A wanted lattice parameter a for LiCl (rock salt): finding the right share of Cl replaced by Br

The task is to find the share of Cl replaced by Br at which LiCl (rock salt) has a lattice parameter a of 5.119 Å, within 0.020 Å. For this, calculations are made with r2SCAN in the unnamed plane-wave code. The choice of settings is limited, since a run can be set up only at 0, 25, 50, 75 and 100 %.

First, the calculation is run at 100 %, giving 5.480 Å.

The first run was made at an end of the range, and the value obtained was too high. Only the settings on one side therefore remain, so 50 % is tried next. It gives 5.310 Å.

The target has not yet been reached, although the last step went the right way. A run further on, at 25 %, gives 5.215 Å.

Since the last step was in the right direction but too short, the next run is made at 0 %, further along. It gives 5.112 Å.

The target is therefore met within the tolerance, and the search ends here after four runs.

If the runs are interpolated, exactly 5.119 Å would be reached at about 1.7 %.

The table below summarises the runs described above, listed in the order in which they were performed.

```
share replaced (%)  a (Å)
100                 5.480
50                  5.310
25                  5.215
0                   5.112
```